Search among films with (10-10) faces that contain carbon for a wanted surface energy

Calculations with r2SCAN (VASP) were run on one candidate after the other to find which of 10 films with (10-10) faces that contain carbon has a surface energy of 1.0 J/m², with a tolerance of 0.1 J/m².

Each candidate's mean nearest-neighbour distance has been obtained in earlier calculations. The values are summarised in the following table.

```
candidate	crystal structure	film	mean nearest-neighbour distance (Å)
Sc2CO(10-10)	R-3m	4.6 Å	2.07
LiC6(10-10)	P6/mmm	3.7 Å	1.46
HfTi2CN2(10-10)	P-3m1	8.0 Å	2.03
Ta2C(10-10)	CdI2 type	13.4 Å	2.16
TiMoC2(10-10)	R-3m	5.3 Å	1.98
ZrSiC2(10-10)	P6_3mc	14.2 Å	1.94
Nb6C5N(10-10)	P-31m	9.2 Å	2.14
Ta2NbC3(10-10)	P-3m1	8.2 Å	2.08
Zr2TaC3(10-10)	P-3m1	5.6 Å	2.11
Hf2TiC3(10-10)	P-3m1	8.3 Å	2.13
```

Since, for films with (10-10) faces that contain carbon, a larger mean nearest-neighbour distance has mostly been found together with a higher surface energy, this trend served as a guide for the choice. Calculation starts with Sc2CO(10-10), which gives 2.8 J/m². The value lies above the target. The search therefore moves to ZrSiC2(10-10), whose mean nearest-neighbour distance of 1.94 Å is smaller, and obtains 1.0 J/m². This crystal is therefore the one sought, and the search ends here.